# Finding the strain along [0001] under uniaxial stress at which TaCrWC (P-3m1) reaches a target transverse strain

At which strain along [0001] under uniaxial stress does the transverse strain of TaCrWC (P-3m1) reach 0.646 %, within 0.060 %? This section answers the question with optB88-vdW calculations in CP2K. Calculations are available only at -2.4, -1.2, +1.2 and +2.4 %.

The first run, at -1.2 %, gives 0.302 %. So far the value is too low. It is known that a crystal that is stretched in one direction usually shrinks across it. The next run accordingly used -2.4 % and obtained 0.630 %. This meets the target 0.646 % within the tolerance, and no further run is needed.